## Selecting from crystals of three elements by minimum direct gap

Runs with PBE in GPAW are used to find a crystal with a minimum direct gap of 0.6 eV, within 0.1 eV. There are 12 crystals of three elements to choose from, and they are calculated one at a time. Atomic positions and cells were relaxed beforehand with PBEsol. The candidates and their known mean atomic mass are listed below.

| candidate | mean atomic mass (u) |
|---|---|
| ZrHfO4 (Cmmm) | 55.6 |
| TiSiO4 (P2_1/c) | 23.3 |
| TlBiS2 (R-3m) | 119.4 |
| NbBiO4 (Cmmm) | 61.0 |
| Li7AgO4 (P2/m) | 18.4 |
| Na3GaO3 (C2/m) | 26.7 |
| PdPtBr4 (Pc) | 103.5 |
| HfSiO4 (P2_1/c) | 45.1 |
| CdAl2O4 (R3m) | 32.9 |
| BaTeSe (Cc) | 114.6 |
| Sc2Cl3F3 (P-6m2) | 31.7 |
| Cd3TeSe2 (Cmc2_1) | 103.8 |

For crystals of three elements, earlier results link mean atomic mass and minimum direct gap. A higher value of one mostly comes with a lower value of the other. The choice of candidates follows this.

PdPtBr4 is calculated first. It gives 1.1 eV.

This result is too high. A crystal with a higher mean atomic mass is therefore next. This is TlBiS2, with a mean atomic mass of 119.4 u. It gives 0.2 eV.

By a straight line through the last two points, the target lies near a mean atomic mass of 112.3 u. Of the candidates left, BaTeSe is closest, with 114.6 u. It yields 0.5 eV.

The tolerance is met. The search ends after three runs.